At which share of Se replaced by S does the formation energy of GaCuSe2 (I-42d) reach -0.7363 eV/atom, within 0.0050 eV/atom? Calculations with HSE06 in the unnamed plane-wave code answer this. Only the settings 0, 25, 50, 75 and 100 % are available for a run, and the search stays within them.

At 75 %, the first calculation yields -0.7072 eV/atom.

The value is too high, but one run cannot tell us the direction. So we try 100 % and obtain -0.7381 eV/atom.

This meets the target of -0.7363 eV/atom within the tolerance, after two runs in total.